**Screening crystals of space group Pm-3m that contain carbon by lattice parameter a**

Among 12 crystals of space group Pm-3m that contain carbon, one with a lattice parameter a of 4.5316 Å, within 0.0500 Å, is wanted. The calculations are done with PBE in Quantum ESPRESSO, candidate by candidate.

We already have the mean atomic mass for all candidates, as listed below.

| candidate | mean atomic mass (u) |
|---|---|
| MgNi3C | 42.48 |
| ZnFe3C | 48.99 |
| LiCo3C | 39.15 |
| Y3PbC | 97.19 |
| AlCo3C | 43.16 |
| Sc3PbC | 70.82 |
| Hf4CN3 | 96.00 |
| Ti4CN3 | 30.69 |
| Zr4CN3 | 52.37 |
| Ti3CdC | 53.60 |
| LiNi3C | 39.01 |
| La3InC | 108.71 |

Among crystals of space group Pm-3m that contain carbon, earlier results suggest that the lattice parameter a is mostly larger when the mean atomic mass is higher. The search makes use of this trend.

The first candidate is Ti4CN3, with a lattice parameter a of 4.2661 Å. Too low. The next choice is AlCo3C, with a higher mean atomic mass of 43.16 u, and it yields 3.7155 Å. With AlCo3C, the value moved away from the target. The rule of thumb does not hold here, which means the mean atomic mass is not all that counts. We continue. Since the result is below the target, we look for a higher mean atomic mass. Hf4CN3, at 96.00 u, gives 4.5704 Å. With a result this close to 4.5316 Å, this crystal is the answer, found after three runs.